Using PBEsol in FLEUR MaX-R8.1, we look for the strain along [11-20] under uniaxial stress that brings the Fermi velocity of InAg (WC type) to 11.59 ×10⁵ m/s, allowing a tolerance of 0.03 ×10⁵ m/s. Calculations are available only at the following settings: -2, -1, 0, +1 and +2 %.

At 0 %, the initial run returns 11.24 ×10⁵ m/s. As the result is too low and the direction of change is not yet known, a second calculation at +1 % follows, giving 11.13 ×10⁵ m/s. A straight line through the last two runs reaches the target at about -3.2 %. The nearest available setting is -2 %, which gives 11.57 ×10⁵ m/s. The value falls within the tolerance, and the search stops here, having used three runs.